Ba2TlPCl2 (P-6m2): adjusting biaxial strain in the (0001) plane to reach a given minimum direct gap

At what biaxial strain in the (0001) plane does the minimum direct gap of Ba2TlPCl2 (P-6m2) reach 1.19 eV, within 0.01 eV? We answer this with HSE06@PBE calculations in GPAW. Before the calculations, the structures were relaxed using r2SCAN. The settings open to us are limited to 0, +1.5, +3 and +4.5 %.

Starting at 0 %, we obtain 1.28 eV.

Starting from an extreme setting gave a value above the target. That leaves only the settings on one side, and +1.5 % comes next, at 1.19 eV. That is within the tolerance of the target, so the search stops here.